## Which strain along [100] under uniaxial stress gives ZnNi (P4/mmm) the wanted uniaxial stress?

The question here is at which strain along [100] under uniaxial stress the uniaxial stress of ZnNi (P4/mmm) reaches 1.47 GPa, within 0.03 GPa. Calculations with PBEsol in SIESTA answer it. Keep in mind that we can only run the calculations at -3, -1.5, +1.5 and +3 %, so the answer has to be one of those settings.

A first run at -3 % gives -3.90 GPa.

The current result is too low, and more stretching needs more tensile stress. Putting those two together, the next setting to try was +1.5 %. It gave 1.38 GPa.

Still not there, although the change went the right way. The next setting is +3 %, further on, and it gives 1.46 GPa.

This is close enough to the target of 1.47 GPa, and the search ends after three runs.